We want to find the biaxial strain in the (0001) plane at which ReO3 (P6_322) has a density of 7.941 g/cm³, give or take 0.030 g/cm³. To get there, we run MACE-MPA-0 in MACE 0.3.16. Keep in mind that the choices are -3, -1.5, 0 and +1.5 %. We can't do a run at any other setting.

At 0 %, the result is 8.120 g/cm³.

We know that stretching a crystal usually lowers its density. With the current value too high, the sensible next step is +1.5 %, and that gives 7.942 g/cm³.

That does it: at +1.5 % we get 7.942 g/cm³, which meets the target of 7.941 g/cm³ after two runs.